# What biaxial strain in the (001) plane brings SrCaAl4Si4 (P2/m) to the wanted density

The task is to find the biaxial strain in the (001) plane at which SrCaAl4Si4 (P2/m) has a density of 2.741 g/cm³, to within 0.005 g/cm³. The density is calculated with MACE-MPA-0 in MACE 0.3.16. We are restricted to runs at -3, -2, -1 and 0 %.

At 0 %, the first calculation gives 2.650 g/cm³. The value so far is too low. Since stretching a crystal usually lowers its density, the next setting to try is -2 %, which gives 2.710 g/cm³.

From a straight line through the two latest points, the target should be near -3.0 %. At -3 %, the nearest possible setting, we get 2.743 g/cm³. Since this value lies within the tolerance, no further run is needed.